**Work function of TaNb2N3 (R32) as a function of thickness of a film with (10-10) faces**

For TaNb2N3 (R32), which thickness of a film with (10-10) faces gives a work function of 4.20 eV? Within 0.01 eV is close enough. Calculations with PBEsol in GPAW will tell. We can only run the calculations at 4.4, 5.9, 7.3 and 8.8 Å.

The first run is at 4.4 Å. It gives 4.01 eV. Starting at an extreme setting gave a value that was too low. Only one direction is now open. The next run uses 7.3 Å and returns 4.16 eV. That step went the right way but not far enough. We go further, to 8.8 Å. This gives 4.20 eV. This meets the target of 4.20 eV. We stop here.